At which share of Zn replaced by Cd does the lattice parameter c of Zn5Te2Se2S (Cm) reach 10.369 Å, within 0.040 Å? We answer this with PBE calculations in CP2K 2026.2. Settings available for runs: 0, 20, 60, 80 and 100 %. Intermediate values are not covered.

The first run, at 100 %, gives 10.964 Å. 60 % is tried next and gives 10.688 Å. It was the only direction left, because the first run used an extreme setting and its value was too high.

From a linear estimate the target lies at about 14 %. Running at the nearest setting, 20 %, yields 10.344 Å. This is within the tolerance, so the search ends.